# Which pressure gives the target mean nearest-neighbour distance for ZnTe (zinc blende)

I wanted to find the pressure at which ZnTe (zinc blende) had a mean nearest-neighbour distance of 2.6017 Å, to within 0.0030 Å, and ran PET-OMat-S+D3(BJ) calculations in UPET to find it. The calculations could only be run at 0, 1, 2 and 4 GPa.

The starting point was 0 GPa, and the run there gave 2.6362 Å.

With the result too high, I used the fact that pressure usually brings the atoms closer together to pick the side of the next step. 2 GPa gave 2.6028 Å. The result was within the tolerance, which ended the search after two runs.